# Progress report: searching films that contain osmium for a chosen work function

This search covers 11 films that contain osmium. The aim is a work function of 3.7 eV, with a tolerance of 0.1 eV, and the work function is computed with PBEsol in VASP 6.6.1 for one candidate at a time. The table below lists the mean nearest-neighbour distance of each candidate, taken from earlier calculations.

```
candidate        crystal structure                    film  mean nearest-neighbour distance (Å)
LiOsO3(11-20)                  R3c                  10.1 Å                               1.8784
YOs2(10-10)               P6_3/mmc                   4.5 Å                               2.6482
LuYAgOs(110)                 F-43m                   7.2 Å                               2.8720
Os3Bi2Sb4(100)                   –  9 Å, Bi at the surface                               2.5915
Os3Sb4As2(100)                   –  9 Å, As at the surface                               2.4789
TaAlOs2(110)               Heusler                   4.4 Å                               2.5453
HfOs(110)                CsCl type                  11.4 Å                               2.7336
Os3Sb4P2(100)                    –   9 Å, P at the surface                               2.4205
BeOs4Si2Ge(110)                  –  8 Å, Ge at the surface                               2.4477
Al4RuOs(100)                  C2/m                   8.4 Å                               2.5790
LaOs2Si2(100)               I4/mmm                   4.2 Å                               2.5299
```

Among films that contain osmium, a larger mean nearest-neighbour distance has mostly gone together with a smaller work function in earlier results. That trend helps decide which candidate to try next.

Our first calculation was for Os3Sb4As2(100). Its work function is 4.9 eV.

The target lies lower, so we went to a crystal with a larger mean nearest-neighbour distance: LuYAgOs(110), at 2.8720 Å, which gives 3.7 eV.

This crystal is the one we were looking for, so the search stops here.